Among 12 crystals of space group Pmc2_1, we seek one whose minimum optical phonon frequency equals 26 cm⁻¹ within 4 cm⁻¹, evaluating the candidates one after another with PBEsol in VASP 6.6.1.

For each candidate, the volume per atom has already been calculated, and these values are collected in the following table.

```
candidate   volume per atom (Å³)
TiCo2MoSi2                12.383
ScGaN2                    12.675
AlGaPN                    15.046
TiPdSi2                   14.466
TiSiO4                    18.736
ZnBeS2                    16.577
AgHS                      16.448
YGaN2                     14.202
PtIrSi2                   14.495
ZnGeO2                    15.146
Ni2SiGe                   12.469
AlBSbN                    17.110
```

Among crystals of space group Pmc2_1, a larger volume per atom has mostly gone with a lower minimum optical phonon frequency in earlier results, which helped direct the search.

For the first candidate, PtIrSi2, the calculation gives 64 cm⁻¹. The value exceeds the target, so the next candidate has a larger volume per atom. This is AgHS, with 16.448 Å³, and it gives 25 cm⁻¹. Since this result lies within the tolerance, the crystal is the one sought, and no further candidates were needed.